# Candidates for a given band gap among crystals that contain iodine

Among 10 crystals that contain iodine, a crystal with a band gap of 0.30 eV, within 0.06 eV, is sought. Candidates are calculated one after the other with rev-vdW-DF2 in VASP. The formation energy of each candidate, as known from earlier calculations, is listed in the following table.

| candidate | structure | formation energy (eV/atom) |
|---|---|---|
| ZnPb2I6 | P3m1 | -0.85 |
| Fe2SeI2O | P4mm | -0.54 |
| NiSnI6 | R3 | -0.56 |
| Ag2ICl | Amm2 | -0.40 |
| ZrI4 | P2/c | -1.28 |
| MgPbI4 | R-3m | -0.91 |
| MnI2 | C2/m | -0.68 |
| IN2O | R-3m | 1.56 |
| SnPbI2F2 | P4mm | -1.65 |
| FeI2 | CdI2 type | -0.36 |

The selection is guided by a trend seen in earlier results for crystals that contain iodine: where the formation energy is higher, the band gap is mostly smaller.

A first calculation was made for SnPbI2F2, giving 1.57 eV. That is too high, so the next candidate should have a higher formation energy: FeI2, with a formation energy of -0.36 eV/atom. It gives 0.00 eV. A linear estimate from the last two results places the target near a formation energy of -0.61 eV/atom. The closest remaining candidate is NiSnI6, at -0.56 eV/atom, for which 0.34 eV was obtained. Since this crystal meets the target, it is taken as the result of the search, which required three runs.